Which pressure gives TiIr3 (Cu3Au type) a change in volume per atom of -0.625 %, within 0.090 %? Calculations with r2SCAN in VASP 6.6.1 settle this. We pick the answer from 2, 4, 6 and 8 GPa, because those are the only settings we can run.

At 8 GPa, the first calculation yields -2.334 %. We begin at the edge of the range and get a value that is too low. This leaves one direction open, so we continue with 4 GPa and obtain -1.208 %. Fitting a straight line to the last two runs puts the target near 1.9 GPa. We take 2 GPa, the closest setting, which yields -0.614 %. This meets the target of -0.625 % within the tolerance, which ends the search after three runs.